## Screening crystals of two elements for a target shear modulus

Calculations with SevenNet-0 in SevenNet 0.13.0 are run on 14 crystals of two elements in turn. The aim is a shear modulus of 23 GPa. The tolerance is 3 GPa. For each candidate, the mean nearest-neighbour distance is already known from earlier calculations. The table shows these values.

```json
[
  {"candidate": "Sr2Ge", "structure": "P6_3/mmc", "mean nearest-neighbour distance (Å)": 3.33},
  {"candidate": "LaY", "structure": "P3m1", "mean nearest-neighbour distance (Å)": 3.62},
  {"candidate": "AuBi2", "structure": "fluorite", "mean nearest-neighbour distance (Å)": 3.06},
  {"candidate": "CoNi8", "structure": "I4/mmm", "mean nearest-neighbour distance (Å)": 2.48},
  {"candidate": "Li4Mg", "structure": "C2/m", "mean nearest-neighbour distance (Å)": 2.85},
  {"candidate": "Zn11Cd", "structure": "Pmm2", "mean nearest-neighbour distance (Å)": 2.73},
  {"candidate": "CuO", "structure": "wurtzite", "mean nearest-neighbour distance (Å)": 1.94},
  {"candidate": "Li3Bi", "structure": "Fm-3m", "mean nearest-neighbour distance (Å)": 2.90},
  {"candidate": "RhTe", "structure": "NiAs type", "mean nearest-neighbour distance (Å)": 2.75},
  {"candidate": "GeSe", "structure": "rock salt", "mean nearest-neighbour distance (Å)": 2.85},
  {"candidate": "AlN", "structure": "zinc blende", "mean nearest-neighbour distance (Å)": 1.91},
  {"candidate": "CuRh", "structure": "WC type", "mean nearest-neighbour distance (Å)": 2.65},
  {"candidate": "Co3Pd", "structure": "P-6m2", "mean nearest-neighbour distance (Å)": 2.50},
  {"candidate": "TiRu", "structure": "CsCl type", "mean nearest-neighbour distance (Å)": 2.67}
]
```

Earlier results cover crystals of two elements. They show that a larger mean nearest-neighbour distance mostly comes with a lower shear modulus. The workflow uses this to pick candidates.

The search begins with CuRh, which gives a shear modulus of 56 GPa.

The result lies above the target. The search moves to a larger mean nearest-neighbour distance. The next candidate is AuBi2, with 3.06 Å. It yields 10 GPa.

The last two results define a straight line in mean nearest-neighbour distance. This line meets the target near 2.94 Å. Li3Bi is nearest to that, at 2.90 Å, and gives 8 GPa.

The result for Li3Bi does not follow the rule of thumb. It lies further from the target. Other factors besides the mean nearest-neighbour distance matter. Since the value is too low, the next crystal needs a smaller mean nearest-neighbour distance. TiRu has a mean nearest-neighbour distance of 2.67 Å. Its calculated value is 51 GPa.

This result is too high. The next candidate therefore has a larger mean nearest-neighbour distance. It is Li4Mg, with a mean nearest-neighbour distance of 2.85 Å. Its result is 8 GPa.

A linear estimate from the last two results points to a mean nearest-neighbour distance of about 2.79 Å. The closest remaining candidate is RhTe, with 2.75 Å. Its result is 23 GPa.

This is the crystal the search was looking for. It was found after six runs.